**Working out the biaxial strain in the (001) plane needed for a given density in In2CdSnSb4 (Cm)**

What we set out to find was the biaxial strain in the (001) plane that brought the density of In2CdSnSb4 (Cm) to 5.76 g/cm³ within 0.01 g/cm³, using PET-OMAD-S calculations in UPET. Only the settings -0.75, 0, +0.75 and +1.5 % are admissible for the calculations.

The first run, at 0 %, gave 5.72 g/cm³.

At this point the value was too low. We knew that stretching a crystal usually lowers its density, so we moved to −0.75 %, which gave 5.76 g/cm³. So we had hit the target within the tolerance and stopped.